A search among point defects in crystals that contain silicon for a crystal with a given substitution energy

This search looks among 9 point defects in crystals that contain silicon for one whose substitution energy is 1.035 eV within 0.100 eV, calculating candidates one by one with r2SCAN in VASP.

Values of the distance to the site's neighbours from earlier calculations are available for all candidates and appear in the table that follows.

| candidate | crystal structure | defect | mean distance to neighbours (Å) |
|---|---|---|---|
| Si3Ge3N8 | P3 | Ga-doped, cell of 28 atoms | 1.8975 |
| Hf2Si3C5 | P3m1 | Y-doped, cell of 40 atoms | 2.2524 |
| Ru4Si3Ge | R3 | Al-doped, cell of 32 atoms | 2.7216 |
| Mg8SiGe3 | Pm-3m | Sb-doped, cell of 24 atoms | 2.9124 |
| CoSi2 | fluorite | W-doped, cell of 24 atoms | 2.3177 |
| BaSi2 | P4_332 | La-doped, cell of 24 atoms | 3.2939 |
| YIr2Si2 | P4/nmm | Hf-doped, cell of 30 atoms | 3.1374 |
| Al2SiO5 | Pnma | Cr-doped, cell of 32 atoms | 1.7639 |
| KLaSiS4 | P2_1/m | Ba-doped, cell of 28 atoms | 3.1564 |

The choice of candidates was guided by earlier results for point defects in crystals that contain silicon, in which a larger distance to the site's neighbours mostly came with a lower substitution energy. We begin with Ga-doped Si3Ge3N8, which gives 1.208 eV. The result is above the target, so W-doped CoSi2, with a larger distance to the site's neighbours of 2.3177 Å, is calculated next and gives 1.017 eV. This crystal therefore meets the target of 1.035 eV, which completes the search after two runs.